The aim is to find the biaxial strain in its plane that brings the work function of TaSn3Se8 (single layer) to 5.66 eV with a tolerance of 0.01 eV. Calculations are carried out at the PBEsol level in GPAW. The calculations employ structures relaxed in advance with r2SCAN. No settings other than 0, +1, +2 and +3 % were included in the calculations.

Starting at 0 %, we obtain 5.54 eV.

Because the first run, performed at the limiting setting, fell short of the target, the search is confined to one side, and +1 % is evaluated next, yielding 5.61 eV.

From a linear estimate through the last two points, the target should lie at roughly +1.7 %. At +2 %, the closest available setting, we obtain 5.66 eV.

This value meets the target within the tolerance, and no further calculations are required.